## Finding the biaxial strain in the (11-20) plane that gives In2O3 (R-3c) a target mean nearest-neighbour distance

At what biaxial strain in the (11-20) plane does In2O3 (R-3c) reach a mean nearest-neighbour distance of 2.136 Å, to within 0.001 Å? To find out, we run PBEsol calculations in VASP 6.6.1 at several settings. Calculations are possible at -1.5, -0.75, 0, +0.75 and +1.5 %, and at no other settings.

At 0 %, the first calculation comes out at 2.133 Å.

The result so far is too low. Since stretching a crystal usually moves its atoms apart, the next run moves to +1.5 %, which gives 2.136 Å. This meets the target within the tolerance. The search took two runs in total.